Search among 9 films that contain magnesium for an electron affinity of 2.11 eV, within 0.10 eV. Each candidate is calculated separately with r2SCAN+rVV10, using VASP 6.6.1. Before these calculations, the structures were relaxed with PBE. The table gives the band gap of the candidates, taken from earlier calculations.

| candidate | crystal structure | film | band gap (eV) |
|---|---|---|---|
| MgSiO3(10-11) | R-3 | 7.9 Å | 3.7 |
| Sr2MgB2O6(100) | C2/m | 12.0 Å | 3.9 |
| MgTi2O5(001) | Cmcm | 10.1 Å | 2.6 |
| Mg2BeCd2Te5(11-20) | R3m | 9.0 Å | 2.4 |
| MgZnO2(11-20) | P3m1 | 9.9 Å | 2.5 |
| MgO(001) | rock salt | 8.5 Å | 4.1 |
| MgSiP2(010) | Pna2_1 | 12.1 Å | 1.9 |
| MgS(10-10) | P6_3mc | 10.5 Å | 0.7 |
| Mg2Sn(111) | antifluorite | 7.9 Å | 0.7 |

Among films that contain magnesium, a larger band gap has mostly gone with a smaller electron affinity in earlier results. The search uses this as a guide.

First candidate: Mg2BeCd2Te5(11-20), with 3.47 eV.

Too high. Next is a crystal with a larger band gap, namely Sr2MgB2O6(100) (3.9 eV), which gives 0.78 eV.

To raise the result, MgZnO2(11-20) is taken next, with a smaller band gap of 2.5 eV. It gives 3.53 eV.

The last result is too high, so the next candidate has a larger band gap: MgSiO3(10-11), with 3.7 eV. It gives 2.13 eV.

This crystal meets the target 2.11 eV within the tolerance, so it is the one sought. The search ends after four runs.